## Selection from point defects in crystals that contain germanium by defect formation energy

Which of 11 point defects in crystals that contain germanium has a defect formation energy of 0.83 eV within 0.10 eV? To answer this, the defect formation energy was calculated candidate by candidate using r2SCAN in GPAW. The table below lists the maximum shift of a host atom of each candidate as known from earlier calculations.

<table>
<tr><th>candidate</th><th>crystal structure</th><th>defect</th><th>max. shift of a host atom (Å)</th></tr>
<tr><td>Si5Ge4Sn3</td><td>P3m1</td><td>Ge-on-Sn antisite (site 3 of 3), cell of 36 atoms</td><td>0.14</td></tr>
<tr><td>Si2GeSnO8</td><td>Immm</td><td>O vacancy (next to 2 Si), cell of 35 atoms</td><td>0.81</td></tr>
<tr><td>Si7Ge3</td><td>C2</td><td>Si vacancy (site 3 of 4), cell of 29 atoms</td><td>0.28</td></tr>
<tr><td>Si5Ge7</td><td>R3</td><td>Si vacancy (site 5 of 5), cell of 23 atoms</td><td>0.34</td></tr>
<tr><td>LiPd2Ge</td><td>Heusler</td><td>Pd-on-Ge antisite, cell of 32 atoms</td><td>0.12</td></tr>
<tr><td>NbGe3</td><td>Pm-3n</td><td>Nb vacancy, cell of 31 atoms</td><td>0.08</td></tr>
<tr><td>YTiGe</td><td>P4/nmm</td><td>Y vacancy, cell of 23 atoms</td><td>0.22</td></tr>
<tr><td>Ge</td><td>diamond</td><td>Ge vacancy, cell of 31 atoms</td><td>0.24</td></tr>
<tr><td>Mg8SiGe3</td><td>Pm-3m</td><td>Si-on-Ge antisite, cell of 24 atoms</td><td>0.01</td></tr>
<tr><td>Si4GeC3</td><td>Amm2</td><td>Ge-on-Si antisite (next to 2 C), cell of 32 atoms</td><td>0.08</td></tr>
<tr><td>Ge7C</td><td>P-43m</td><td>Ge vacancy (next to 1 C), cell of 31 atoms</td><td>0.37</td></tr>
</table>

Within point defects in crystals that contain germanium, earlier results link a larger maximum shift of a host atom to a higher defect formation energy in most cases. The candidates were chosen on this basis.

The search starts with the O vacancy in Si2GeSnO8, which gives 4.30 eV. To lower the result, a candidate with a smaller maximum shift of a host atom was selected: the Si vacancy in Si5Ge7, with 0.34 Å. It gives 3.04 eV. The result is too high. The next candidate, the Si-on-Ge antisite in Mg8SiGe3, has a smaller maximum shift of a host atom (0.01 Å) and gives 0.40 eV. This is below the target, so a crystal with a larger maximum shift of a host atom was chosen next: the Nb vacancy in NbGe3, whose maximum shift of a host atom is 0.08 Å. It gives 0.76 eV. This crystal is the one sought, and the search ends after four runs.